## Pressure required for a given lattice parameter c in Ni2SbAs (P-6m2)

The pressure at which Ni2SbAs (P-6m2) attains a lattice parameter c of 4.942 Å, within 0.004 Å, is sought through calculations with PBEsol+SOC in the unnamed code. Results are available solely for 0, 2, 4, 6 and 8 GPa.

Run one, at 0 GPa, gives 5.023 Å. The result is too high, and because pressure usually shortens the lattice parameters, the correction points toward 2 GPa. The run there gives 5.000 Å. Continuing in the same direction to 4 GPa gives 4.979 Å. A straight line through the last two runs reaches the target at about 7.5 GPa, and the nearest available setting, 8 GPa, gives 4.941 Å. This meets the target within the tolerance and concludes the search.

The following table lists all runs in chronological order.

<table>
<tr><th>pressure (GPa)</th><th>c (Å)</th></tr>
<tr><td>0</td><td>5.023</td></tr>
<tr><td>2</td><td>5.000</td></tr>
<tr><td>4</td><td>4.979</td></tr>
<tr><td>8</td><td>4.941</td></tr>
</table>